## Cs2BrCl (P4/mmm): setting the density by way of the biaxial strain in the (001) plane

For Cs2BrCl (P4/mmm), where does the density hit 4.123 g/cm³, to within 0.020 g/cm³, as we vary the biaxial strain in the (001) plane? We find out with r2SCAN in VASP. Keep in mind, though, that runs are possible at -3, -1.5, 0, +1.5 and +3 % and nowhere in between.

Beginning at 0 %, the result is 4.157 g/cm³. The value so far is too high, and since stretching a crystal usually lowers its density, the next setting to try is +1.5 %, which gives 4.063 g/cm³. Neither neighbouring setting does the job. The result for 0 % and the one for +1.5 % bracket the target of 4.123 g/cm³, but both are outside the tolerance, so the search stops without a match. The nearer one is 0 %, at 4.157 g/cm³, and interpolating linearly between them puts the target at about +0.5 %.